The aim is to find the thickness of a film with (100) faces at which NbW2Mo3 (C2/m) has a mean nearest-neighbour distance of 2.6707 Å to within 0.0040 Å. Each run is a PBEsol calculation in the unnamed code. Runs are restricted to 4.7, 9.5, 14.2 and 19 Å, with no intermediate settings possible.

At 19 Å, the first calculation yields 2.6808 Å. Since the first run, at the extreme setting, came out too high, the search can only move in one direction. 14.2 Å comes next and gives 2.6687 Å. That matches the target of 2.6707 Å within the tolerance, and the search stops here.